Among 12 crystals of space group Pm that contain nitrogen, one with a band gap of 2.67 eV (within 0.10 eV) is sought. Candidates are calculated one after the other with GLLB-SC in GPAW 26.7.0. Structural relaxation was done separately with r2SCAN, and the relaxed structures were used as input. The known values of mean atomic mass for all candidates are given in the following table.

```
candidate   mean atomic mass (u)
ScAlGa2N4                     33
YGaIn2N4                      56
HfSi4GeN8                     34
Al3InN4                       31
AlGaIn2N4                     48
AlGaB4N6                      19
ZnAl2SnN4                     37
Zn6WMoN8                      49
Si2GeSn3N8                    43
Al2GaInN4                     37
SiGe2Sn3N8                    46
MgSiGeSnN4                    37
```

The choice was guided by a trend seen in earlier results for crystals of space group Pm that contain nitrogen: a higher mean atomic mass mostly comes with a smaller band gap.

A first calculation for SiGe2Sn3N8 yields 2.36 eV. Too low a value is obtained, so the search moves to a lower mean atomic mass. Si2GeSn3N8, at 43 u, gives 2.71 eV. This is therefore the crystal that was being looked for, with the target of 2.67 eV met within tolerance.